We look for a crystal among 8 crystals of space group Cmm2 whose minimum optical phonon frequency is 108 cm⁻¹, to within 4 cm⁻¹. Each candidate is calculated in turn with MACE-MPA-0+D3(BJ), using MACE. The table below gives the bulk modulus of the candidates, as obtained in earlier calculations.

```
candidate   bulk modulus (GPa)
ZrHfSn2O8               189.15
Si2GeSnO8               243.90
ZrHfGe2O8               192.61
HfGe2SnO8               194.76
NbCu3Te2S2               42.47
MgCd3Se2S2               50.39
SiGe2SnO8               225.49
BeCd3Se2S2               58.81
```

Among crystals of space group Cmm2, a higher bulk modulus has mostly gone together with a higher minimum optical phonon frequency in earlier results. The search uses this as a guide.

Starting with SiGe2SnO8, we obtain a minimum optical phonon frequency of 148 cm⁻¹.

That is above the target, so we choose ZrHfSn2O8, whose bulk modulus of 189.15 GPa is lower. It gives 99 cm⁻¹.

From a linear estimate through the last two results, the target lies near a bulk modulus of 195.82 GPa. The closest remaining candidate is HfGe2SnO8, at 194.76 GPa, which gives 108 cm⁻¹.

This is the crystal that was looked for, so the search ends here.